Determination of the pressure at which HgBiO2 (P6_3/mmc) attains a specified mean nearest-neighbour distance

This record addresses the following question: at which pressure does the mean nearest-neighbour distance of HgBiO2 (P6_3/mmc) reach 2.30 Å, within 0.01 Å? The answer is determined by calculations with MACE-MPA-0 in MACE. The search is restricted to the computed settings, namely 0, 1.5, 3 and 6 GPa.

The search begins at 3 GPa, where the result is 2.32 Å. As pressure usually brings the atoms closer together, and the value obtained so far was too high, the search continued with 6 GPa. The result was 2.30 Å. The search therefore ends, having required two runs in total.